Among 15 crystals of three elements, the target is a density of 4.01 g/cm³ to within 0.10 g/cm³. Calculations use SevenNet-0+D3(BJ) in SevenNet 0.13.0 and treat one candidate at a time. The mean atomic mass of each candidate, known beforehand, is listed here.

| candidate | mean atomic mass (u) |
|---|---|
| YAl3N4 (C2/m) | 28.2 |
| MgZnCl4 (P2/m) | 38.6 |
| Si3CO8 (Cmmm) | 18.7 |
| Cd5SeS4 (Imm2) | 76.9 |
| In2Pb2O5 (Ima2) | 80.4 |
| GaAl3N4 (I-42m) | 25.8 |
| HfSnO4 (Cm) | 60.2 |
| ZnHgI4 (P-4m2) | 128.9 |
| LaCuO2 (R-3m) | 58.6 |
| Zr3HfO8 (I-42m) | 48.3 |
| AlInP2 (P-4m2) | 50.9 |
| CaWS4 (I4_1/a) | 58.7 |
| ZrSeS (P3m1) | 67.4 |
| MgSnO2 (Imma) | 43.8 |
| Ba2Cl2O (Cmmm) | 72.3 |

Earlier results show a trend for crystals of three elements. Those whose mean atomic mass is higher mostly have a higher density, and this guides the selection.

Candidate 1, YAl3N4, yields 4.60 g/cm³.

The result exceeds the target. Moving to a lower mean atomic mass, we take Si3CO8 (18.7 u), which gives 4.06 g/cm³.

The search therefore ends: this is the crystal sought.